We look for a crystal among 13 crystals that contain vanadium whose mean nearest-neighbour distance is 2.748 Å, to within 0.030 Å. Each candidate is calculated in turn, using SevenNet-l3i5 in SevenNet. Each candidate's mean atomic mass is already known. The table below shows these values.

| candidate | structure | mean atomic mass (u) |
|---|---|---|
| VMo2Si2N5 | R3m | 36.9 |
| Ti3V3Si2C4 | P3m1 | 33.4 |
| VPtSi | half-Heusler | 91.4 |
| HfVN2 | P4/mmm | 64.4 |
| VMnB | Fmmm | 38.9 |
| HfV2 | cubic Laves | 93.5 |
| HfTiNbVSi8 | Cm | 49.6 |
| VCoNiSi6 | I4mm | 37.5 |
| TaVTe8 | P422 | 125.3 |
| TiVO4 | I-4m2 | 27.1 |
| VPd3 | I4/mmm | 92.6 |
| VMoN2 | P-3m1 | 43.7 |
| V4Co2Ni2Si3Ge | Fmm2 | 49.7 |

For crystals that contain vanadium, earlier results link the mean atomic mass and the mean nearest-neighbour distance. Where the mean atomic mass is higher, the mean nearest-neighbour distance is mostly larger. This guides the selection.

The calculation for V4Co2Ni2Si3Ge comes first. It yields 2.334 Å. Too low, so we move to a higher mean atomic mass. The candidate is VPd3, at 92.6 u. The calculation yields 2.730 Å. The tolerance is met by this crystal. The search took two runs in total.